**Finding the biaxial strain in the (001) plane that gives NbCoSn (half-Heusler) the wanted in-plane stress**

Goal: the biaxial strain in the (001) plane that brings the in-plane stress of NbCoSn (half-Heusler) to −2.67 GPa, within 0.50 GPa. Each run is a calculation with PBEsol in VASP 6.6.1. Runs are possible only at the following settings: -1.5, -0.75, +0.75 and +1.5 %.

The first run, at +1.5 %, gives 5.04 GPa. So far the result is too high. It is known that more stretching needs more tensile stress. That points to +0.75 % as the next setting, and it gives 2.59 GPa. A straight line through the last two runs reaches the target at about −0.86 %. The nearest available setting is −0.75 %, which gives −2.75 GPa. This lies within the tolerance of the target, so the search ends here.

For reference, here are all of these runs in the order they were carried out.

```
strain (%)  in-plane stress (GPa)
1.5                          5.04
0.75                         2.59
−0.75                       −2.75
```